Search over biaxial strain in the (111) plane for the density of LiAu (CsCl type)

This section finds, by r2SCAN calculations in VASP, the biaxial strain in the (111) plane at which the density of LiAu (CsCl type) comes within 0.030 g/cm³ of 11.598 g/cm³. Calculations are available only at 0, +1, +2 and +3 %.

The first run, at +3 %, gives 11.059 g/cm³. The result is too low. The next setting, +1 %, was taken on the side indicated by the fact that stretching a crystal usually lowers its density. It gave 11.435 g/cm³. A straight line through the last two runs reaches the target at about +0.1 %. The nearest available setting is 0 %, which gives 11.598 g/cm³. This satisfies the tolerance for the target value 11.598 g/cm³, and the search ends after three runs.